At which biaxial strain in the (0001) plane does the density of Cd6TeS5 (P3m1) reach 5.088 g/cm³, within 0.008 g/cm³? Calculations with Stillinger-Weber in LAMMPS answer this. Runs could be performed at -2.25, -1.5, -0.75 and 0 % and at no other settings.

To begin with, a run at -2.25 % gives 5.252 g/cm³. Here the value was too high, and stretching a crystal usually lowers its density. The next setting chosen on that basis was -0.75 %, giving 5.140 g/cm³.

On a straight line through the two latest results, the target falls at about -0.05 %, and the run at 0 %, the nearest available setting, gives 5.085 g/cm³. At 0 %, with 5.085 g/cm³, the target of 5.088 g/cm³ is met.